# Finding the pressure that gives CuO (P4_2/mmc) the wanted lattice parameter c

For CuO (P4_2/mmc), I'm looking for the pressure that gives a lattice parameter c of 5.1446 Å ± 0.0005 Å, using PBE in VASP. The runs are limited to the following settings: 0, 2, 4, 6 and 8 GPa.

First run at 0 GPa: 5.1602 Å. The value so far is too high. Since pressure usually shortens the lattice parameters, the next run goes to 4 GPa, which gives 5.1498 Å. A straight line through the last two runs reaches the target at about 6.0 GPa. The nearest available setting is 6 GPa, which gives 5.1462 Å. The value is closer but not there yet, so 8 GPa is next. It gives 5.1437 Å. No setting hits the target. 6 GPa and 8 GPa are neighbours and their results bracket 5.1446 Å, yet both fall outside the tolerance. Best of the two is 8 GPa at 5.1437 Å. Interpolating linearly, the target would be reached near 7.3 GPa.